Find the biaxial strain in the (001) plane for which the maximum zone-centre phonon frequency without LO shift of CoPdSi4 (P4/mmm) equals 389.1 cm⁻¹, within 0.5 cm⁻¹. The calculations use PET-OMAD-S and run in UPET. Calculations are available only at 0, +0.75, +1.5 and +2.25 %.

We start at 0 %. The result is 382.0 cm⁻¹. Step 2. The value from the first run is too low. That run used an end setting, so all remaining settings lie on one side of it. We take +1.5 % next. The result is 389.3 cm⁻¹. That is within the tolerance, and no further run is needed. The exact target of 389.1 cm⁻¹ would lie at about +1.459 %, by interpolation between the runs.